What strain along [001] under uniaxial stress gives Si2GeSn (Pmm2) the mean nearest-neighbour distance we want?

The question here is which strain along [001] under uniaxial stress brings the mean nearest-neighbour distance of Si2GeSn (Pmm2) to 2.4767 Å, within 0.0005 Å. We answer it with PW91 calculations in VASP. Results can be obtained for 0, +1, +2 and +3 % and nothing in between.

The search opens at +2 %, with a result of 2.4799 Å.
With the current value too high, we can use a simple physical fact. Stretching a crystal usually moves its atoms apart. Following this, the search moves to 0 % and obtains 2.4731 Å.
A straight line through the last two runs reaches the target at about +1.1 %. The nearest available setting is +1 %, which gives 2.4764 Å.
This meets the target of 2.4767 Å within the tolerance, so no further runs are needed. In all, the search took three runs.